## Matching a target elastic constant C11 within crystals of space group P4/mmm

This search covers 16 crystals of space group P4/mmm. It looks for an elastic constant C11 of 95 GPa, within 10 GPa. Each run is a PBE calculation in the unnamed code for a single candidate.

The formation energy of each candidate is known from earlier calculations. The values are listed below.

```json
[
  {"candidate": "K2RuMoO6", "formation energy (eV/atom)": -1.64},
  {"candidate": "YCd4BiO4", "formation energy (eV/atom)": -1.17},
  {"candidate": "ZrTiPb2O6", "formation energy (eV/atom)": -2.33},
  {"candidate": "TiAu2MoO6", "formation energy (eV/atom)": -1.25},
  {"candidate": "TiVZn6", "formation energy (eV/atom)": -0.12},
  {"candidate": "BaAl4Si3", "formation energy (eV/atom)": -0.11},
  {"candidate": "WMoO6", "formation energy (eV/atom)": -1.99},
  {"candidate": "BaSrNb2O6", "formation energy (eV/atom)": -2.84},
  {"candidate": "GaInS2", "formation energy (eV/atom)": -0.39},
  {"candidate": "K6BiAs", "formation energy (eV/atom)": -0.31},
  {"candidate": "TiSnPb2O6", "formation energy (eV/atom)": -1.79},
  {"candidate": "BaSc4Si3", "formation energy (eV/atom)": -0.51},
  {"candidate": "ScPb2SbO6", "formation energy (eV/atom)": -1.77},
  {"candidate": "K2OsMoO6", "formation energy (eV/atom)": -1.66},
  {"candidate": "CaHfAl2O6", "formation energy (eV/atom)": -2.87},
  {"candidate": "FeHgPt2", "formation energy (eV/atom)": -0.10}
]
```

Earlier results cover crystals of space group P4/mmm. Within this group, the elastic constant C11 is mostly lower when the formation energy is higher. This trend guides the next choice. Run 1: TiSnPb2O6. Result: 276 GPa. Since the value is too high, BaSc4Si3 follows. Its formation energy of -0.51 eV/atom is higher. The calculation gives 115 GPa. The target should lie near a formation energy of -0.35 eV/atom, by a straight line through the last two results. K6BiAs has -0.31 eV/atom, the nearest value left. The calculation gives 26 GPa. By a straight line through the last two points, the target needs a formation energy of about -0.47 eV/atom. Of the remaining crystals, GaInS2 is closest with -0.39 eV/atom. It yields 94 GPa. This crystal matches the target of 95 GPa. The search is complete after four runs.